We look for a crystal among 10 crystals that contain silver with a mean nearest-neighbour distance of 2.754 Å, to within 0.030 Å. Each candidate is calculated separately, using PBEsol in VASP 6.6.1. For every candidate, the mean atomic mass is known beforehand and given below.

| candidate | mean atomic mass (u) |
|---|---|
| Ba2LuAg3O6 (P4/mmm) | 72.44 |
| Ag6ICl5 (Cmmm) | 79.28 |
| GaAgHg2S4 (Pmn2_1) | 88.38 |
| InCoAgAu (I-4m2) | 119.65 |
| Ag4BrN (P-43m) | 87.57 |
| Ag2O (CdI2 type) | 77.25 |
| In2AgAu11Sn2 (I4/mmm) | 171.35 |
| CoAg (P4/nmm) | 83.40 |
| Cu5Ag4Sn2Sb (Cm) | 92.37 |
| Sc2AgSiN4 (P-6m2) | 35.24 |

To choose the next candidate, the workflow relies on earlier results for crystals that contain silver: in these, a higher mean atomic mass mostly comes with a larger mean nearest-neighbour distance.

1. Our first calculation, for Ag6ICl5, gives a mean nearest-neighbour distance of 2.682 Å.
2. The result is below the target. We move to a crystal with a higher mean atomic mass, Ag4BrN at 87.57 u, and obtain 2.080 Å.
3. Here the rule of thumb fails: the result for Ag4BrN lies further from the target. The mean atomic mass is only part of the picture, and the search continues. Since the value is too low, we pick In2AgAu11Sn2, whose mean atomic mass is higher at 171.35 u. The calculation gives 2.930 Å.
4. The result is above the target. We move to a crystal with a lower mean atomic mass, InCoAgAu at 119.65 u, and obtain 2.752 Å.

Since this matches 2.754 Å within the tolerance, the search ends with this crystal.